### Searching crystals that contain aluminium for a given formation energy

Which of these 13 crystals that contain aluminium has a formation energy of -0.7557 eV/atom, within 0.0500 eV/atom? We calculate the formation energy one candidate at a time with PBE in the unnamed code. Listed below is the known mean atomic mass for each of the candidates.

```
candidate               mean atomic mass (u)
Al5Cu3Ru2 (P4/mmm)                        53
Al2InN3 (P3m1)                            35
Mn4Al4CoNi3Si4 (P-43m)                    42
Al2Ga3Co5 (R-3m)                          56
AlSn (C2/m)                               73
Al4CoAg (R-3m)                            46
Al5Co2Cu3 (P4/mmm)                        44
MgAl2As2 (R-3m)                           46
Al4P3N (R3m)                              27
Ti2AlC (P6_3/mmc)                         34
Sc4AlInN6 (C2)                            34
Mn2AlO4 (I4_1/amd)                        29
AlGa4In3As8 (Pm)                          78
```

The choice follows a trend seen for crystals that contain aluminium. Earlier results show that a higher mean atomic mass mostly comes with a higher formation energy. First up is AlSn, which gives 0.1507 eV/atom. Too high, which points to a lower mean atomic mass. Al4CoAg, at 46 u, gives -0.1850 eV/atom. Above the target, so a lower mean atomic mass is next: Mn2AlO4 with 29 u. Result: -1.9755 eV/atom. A straight line through the last two results puts the target at a mean atomic mass of about 41 u. The nearest remaining candidate is Mn4Al4CoNi3Si4, at 42 u, and it gives -0.4175 eV/atom. Fit a straight line to the last two results and the target falls at a mean atomic mass of roughly 39 u. We take Al2InN3, with 35 u, and get -0.7507 eV/atom. That matches the target -0.7557 eV/atom within the tolerance, so this is the crystal we wanted.